Aim: to find the share of Ti replaced by Ta at which the lattice parameter a of TiB2 (P6/mmm) reaches 3.087 Å, within 0.004 Å. Method: PET-OMAD-S calculations in UPET. Only the settings 0, 33.3, 66.7 and 100 % are available for the calculations.

At 66.7 % the first result is 3.062 Å.

The value falls short of the target, and one run does not show which way to go, so 100 % is tried next. It gives 3.088 Å. That lies within the tolerance, and no further runs are needed.